Question: what biaxial strain in the (0001) plane gives ZnS (wurtzite) a band gap of 2.152 eV, within 0.004 eV? The runs below use PBEsol as implemented in Quantum ESPRESSO 7.5. I can run calculations only at the following settings: 0, +0.75, +1.5 and +2.25 %.

I start at 0 % and obtain 2.163 eV. My first run used the setting at one end of the range, and its result came out too high. That leaves only settings on one side, so I ran +1.5 % next, which gives 2.106 eV.

The target lies between the results at 0 % and +1.5 %, so I run +0.75 %, between them. It gives 2.152 eV. That is within the tolerance, so the search ends here.